# Which pressure brings the effective electron mass of BAsO4 (I-4) to a set value?

For BAsO4 (I-4), find the pressure that gives an effective electron mass of 0.78 mₑ, to within 0.01 mₑ. You compute each setting with vdW-DF-cx in SIESTA. The structures come from an earlier relaxation with PBEsol, not with the method used here. You can run the calculation only at 0, 2.5, 5 and 10 GPa.

The first run, at 10 GPa, gives 0.74 mₑ. Since the first run sits at an end of the available range and falls short of the target, the search continues on the one side that is left. The next run uses 2.5 GPa and gives 0.81 mₑ. A linear estimate from the last two runs points to about 5.7 GPa. You take the closest setting, 5 GPa, and get 0.78 mₑ. That meets the target within the tolerance. The search ends here, after three runs.